**Searching crystals of four elements for a target formation energy**

The target is a formation energy of −2.68 eV/atom, with a tolerance of 0.10 eV/atom. There are 12 crystals of four elements to choose from. Each formation energy comes from a PBE+D3(BJ) calculation in SIESTA. For every candidate, the mean atomic mass is already available. The list follows.

| candidate | mean atomic mass (u) |
|---|---|
| Sr2InSbO6 (P4/mmm) | 50.78 |
| In4Sb2AsP (I-4) | 101.09 |
| Al2In3Bi2As3 (R3m) | 104.11 |
| MgZnHg2Te4 (I-4) | 125.16 |
| Ga2InSbAs2 (P3m1) | 87.64 |
| InBi3Te3Se3 (R3m) | 136.15 |
| KAgSiF6 (F-43m) | 32.12 |
| Al6Sb3As2P (P31m) | 59.00 |
| NaSr2ClO6 (Fm-3m) | 32.97 |
| Zn10TeSe8S (Cm) | 72.26 |
| Li2BeSiO4 (Pc) | 14.37 |
| Mg6Te4SeS (C222) | 63.94 |

Earlier results for crystals of four elements show a trend. Those with a higher mean atomic mass mostly have a higher formation energy. This trend guides the choice of candidates.

For Al6Sb3As2P, the first candidate, the formation energy is −0.23 eV/atom. The value is too high. The next crystal, Li2BeSiO4, has a lower mean atomic mass of 14.37 u. The result is −2.65 eV/atom. The result is within the tolerance of the target. This crystal is the answer, found after two runs.